At which biaxial strain in the (001) plane does the volume per atom of Cs2SnCl6 (Fm-3m) reach 29.88 Å³, within 0.07 Å³? We answer this with PBEsol calculations in Quantum ESPRESSO. The choice is limited to -3, -2, -1 and 0 %. A run at a setting in between is not possible.

We begin with 0 % and obtain 30.73 Å³. From physics we know that stretching a crystal usually gives it more volume. The current value is too high, so we move to -2 %. The result is 30.08 Å³. By a straight line through the last two runs, the target lies near -2.6 %. The nearest setting is -3 %. It yields 29.72 Å³. The search ends without a match. The settings -3 % and -2 % are next to each other, and 29.88 Å³ lies between their results. Both miss the tolerance. -3 % comes closest, at 29.72 Å³. Linear interpolation between the two gives about -2.6 %.

The runs are summed up in the table that follows. They appear in the order in which they were made.

| strain (%) | volume per atom (Å³) |
|---|---|
| 0 | 30.73 |
| -2 | 30.08 |
| -3 | 29.72 |